It is asked which of 14 point defects in crystals that contain molybdenum has a change in volume per atom of 3.30 %, within 0.20 %. The change in volume per atom is calculated with PBE+D3(BJ) in VASP for one candidate at a time.

The table below lists the distance to the site's neighbours of the candidates, as obtained in earlier calculations.

```
candidate,crystal structure,defect,mean distance to neighbours (Å)
Mo2Se3S,P-6m2,16.7% I,2.8277
WMoSe4,P-6m2,"6.25% Cl, +0.75% biaxial strain in the (0001) plane",2.5102
MoTeSe,Pm,25% Sb,2.9713
W2Mo2Se3S5,P3m1,11.1% I,2.7684
TaMoS4,Pmmn,"As-doped, cell of 24 atoms",2.6141
NbMoSe2S2,P3m1,"As-doped, −0.8% biaxial strain in the (0001) plane, cell of 24 atoms",2.5469
TiMoSe4,P-6m2,25% As,2.5300
W3MoSe3S5,Cm,20% P,2.4284
MoTeS,P-3m1,"Bi-doped, cell of 24 atoms",2.8640
Mo2SeS3,Pmn2_1,"N-doped, cell of 24 atoms",2.0077
Mo4SeS7,Pm,7.14% As,2.5178
NbMo3Se4S4,P3m1,"As-doped, cell of 36 atoms",2.5535
WMo3Se4S4,P3m1,25% P,2.4029
TiMo3Te8,Pm,12.5% Bi,2.9025
```

The selection makes use of the observation, from earlier results for point defects in crystals that contain molybdenum, that a larger distance to the site's neighbours is mostly accompanied by a larger change in volume per atom.

A value of -1.95 % results for WMo3Se4S4 with 25% P, the first candidate. Since the value falls short of the target, a candidate with a larger distance to the site's neighbours is chosen, namely MoTeSe with 25% Sb (2.9713 Å). The calculation yields 3.28 %. The target of 3.30 % is met within the tolerance, and the search among the crystals ends here.